# The biaxial strain in the (10-10) plane at which Al11InO17 (P6_3/mmc) has the wanted band gap

Which biaxial strain in the (10-10) plane puts the band gap of Al11InO17 (P6_3/mmc) at 3.784 eV, within 0.003 eV? Calculations with PBEsol in VASP settle it. Runs are only available at -1, 0, +1 and +2 %.

First run at 0 %, result 3.741 eV. Too low, but one run can't show which way to move. A second run at +2 %: 3.782 eV. That is close enough, so the search stops after two runs.